**Finding a crystal among crystals that contain oxygen that has the wanted maximum zone-centre phonon frequency without LO shift**

Which of these 10 crystals that contain oxygen has a maximum zone-centre phonon frequency without LO shift of 270.6 cm⁻¹, within 20.0 cm⁻¹? The maximum zone-centre phonon frequency without LO shift is calculated with SevenNet-0 in SevenNet, one candidate at a time. The table below lists the mean nearest-neighbour distance of each candidate, as found in earlier calculations.

| candidate | structure | mean nearest-neighbour distance (Å) |
|---|---|---|
| Ba2Hf2SO5 | I4/mmm | 2.3268 |
| NbSeO | Cmmm | 2.2243 |
| SrTiAl2O6 | R32 | 1.9110 |
| Y2AlNiO6 | R-3 | 1.9807 |
| Zr2NO | R-3m | 2.2855 |
| TaNbV2O10 | P4 | 1.7636 |
| ZrRuPb2O6 | C2/m | 2.1382 |
| Sr6SnPbO2 | Fm-3m | 2.8164 |
| LaSc2AlO6 | P-3m1 | 2.1098 |
| Na2TaNbO6 | Amm2 | 1.9772 |

Among crystals that contain oxygen, a larger mean nearest-neighbour distance has mostly gone with a lower maximum zone-centre phonon frequency without LO shift in earlier results, and the search uses that as a guide.

1. The search begins with Na2TaNbO6, at 867.5 cm⁻¹.
2. Too high. We move to a larger mean nearest-neighbour distance and try Sr6SnPbO2 (2.8164 Å), which gives 264.1 cm⁻¹.

This crystal is the one we were after, and the search ends.